**Screening crystals that contain lead for a set volume per atom**

Among 15 crystals that contain lead, we search for one with a volume per atom of 26.393 Å³, within 1.000 Å³, calculating each candidate in turn with PET-MAD-S 1.6+D3(BJ) in UPET. The search can draw on the mean atomic mass, known for all candidates and listed below.

| candidate | structure | mean atomic mass (u) |
|---|---|---|
| SiPbCS | R3m | 70 |
| MgPb3I8 | P2/m | 138 |
| SnPbO2 | P4/nmm | 89 |
| CsPbBr3 | cubic perovskite | 116 |
| SnPbAsP | R3m | 108 |
| SiPbP2 | R3m | 74 |
| PbI2 | P6_3mc | 154 |
| CaPb3I8 | P-3m1 | 140 |
| CaHfTiPbO6 | I-4 | 57 |
| ZnPbTe2 | P-4m2 | 132 |
| Si4GePbN8 | F-43m | 36 |
| GePbAsP | R3m | 96 |
| SiPbO4 | I-4m2 | 50 |
| Zn2GePbAs4 | C2 | 89 |
| ZnPbSe2 | P3m1 | 108 |

For crystals that contain lead, earlier results link the two properties: where the mean atomic mass is higher, the volume per atom is mostly larger too. That pattern steers the search. We begin with ZnPbTe2, which gives 36.514 Å³. Too high. We turn to GePbAsP, whose mean atomic mass is lower at 96 u, and obtain 29.448 Å³. The last two results, joined by a straight line, suggest a mean atomic mass of about 80 u. Among those left, SiPbP2 (74 u) fits best. Its result is 26.564 Å³. With that, the search finds its crystal and ends.